Search over strain along [110] under uniaxial stress for a target volume per atom of CaSe (rock salt)

At which strain along [110] under uniaxial stress does the volume per atom of CaSe (rock salt) reach 25.44 Å³, within 0.01 Å³? PET-OMat-S+D3(BJ) calculations in UPET are used to find out. The accessible settings are limited to -0.75, 0, +0.75 and +1.5 %.

The first run, at 0 %, gives 25.34 Å³.
The value so far is too low. Since stretching a crystal usually gives it more volume, the next run uses +0.75 %, which gives 25.44 Å³.
This meets the target within the tolerance, which ends the search.